The question is which of 12 films with (010) faces reaches an ionisation energy of 5.646 eV, within 0.100 eV. Candidates are calculated one after another using PBEsol in VASP 6.6.1. From earlier calculations, band gap for each candidate is as follows.

```
candidate        crystal structure                    film  band gap (eV)
GaHO2(010)                    Pnma                   6.0 Å           2.95
ScAlN2(010)                   C2/m                   7.6 Å           0.67
AlGa3As2P2(010)                 Cm                   5.9 Å           0.24
TiO2(010)                     Pnma                   3.7 Å           3.48
In3As2P(010)                  Imm2                  12.8 Å           0.72
Al3SbPN(010)                    Cm                   5.4 Å           0.31
LaBO3(010)                    Pnma                  10.2 Å           3.73
CdHg2Te2S(010)                   –  14 Å, S at the surface           0.16
Al6Sb3AsP2(010)                 Cm                  18.6 Å           0.34
BaAg2SnS4(010)                I222                   7.1 Å           1.62
Sc3AlN4(010)                P2_1/m                   7.7 Å           0.45
Al6SbAsP4(010)                  Cm                  11.9 Å           0.55
```

In films with (010) faces, band gap is a useful guide, since earlier results mostly pair a larger band gap with a higher ionisation energy.

Starting with CdHg2Te2S(010): 5.272 eV. That is below the target, so the next candidate should have a larger band gap: Al6SbAsP4(010), whose band gap is 0.55 eV. It gives 5.091 eV. Contrary to the rule of thumb, Al6SbAsP4(010) moved away from the target, so the band gap is not all that matters. The search continues. To raise the result, the next crystal has a larger band gap: In3As2P(010), at 0.72 eV. Its calculation gives 4.940 eV. Against the rule of thumb, In3As2P(010) moved the result away from the target. So the band gap is not the only factor. Searching on. Since the value is too low, BaAg2SnS4(010) is tried next for its larger band gap of 1.62 eV. It gives 5.644 eV. This is the crystal sought, and the search ends.